Among 8 films with (11-20) faces, we seek one whose surface energy equals 1.020 J/m² within 0.010 J/m². The surface energy is computed with Stillinger-Weber in LAMMPS, for a single candidate per run. We begin from values obtained in earlier calculations. The mean nearest-neighbour distance of each candidate is shown below.

| candidate | crystal structure | film | mean nearest-neighbour distance (Å) |
|---|---|---|---|
| Zn3CdS4(11-20) | P3m1 | 9.8 Å | 2.36 |
| Zn3CdHgS5(11-20) | R3m | 7.8 Å | 2.39 |
| Cd3SeS2(11-20) | P3m1 | 8.5 Å | 2.54 |
| ZnCdHgS3(11-20) | P3m1 | 8.2 Å | 2.43 |
| ZnCdTe2(11-20) | P3m1 | 6.6 Å | 2.68 |
| Zn5Te4Se(11-20) | R3m | 8.5 Å | 2.58 |
| Zn4CdSeS4(11-20) | R3m | 7.9 Å | 2.37 |
| Cd2HgSeS2(11-20) | P3m1 | 8.4 Å | 2.54 |

For films with (11-20) faces, earlier results indicate that the surface energy is mostly lower when the mean nearest-neighbour distance is larger. The next candidate is chosen with this in mind.

1. We begin with Zn3CdHgS5(11-20). Result: 0.975 J/m².
2. Since we are below the target, we move to a smaller mean nearest-neighbour distance. Zn3CdS4(11-20), at 2.36 Å, gives 1.082 J/m².
3. The last two results, on a straight line, point to a mean nearest-neighbour distance of roughly 2.38 Å. Among those left, Zn4CdSeS4(11-20) is closest (2.37 Å). Result: 1.026 J/m².

This value matches the target of 1.020 J/m², so the crystal is the one sought, and we stop here.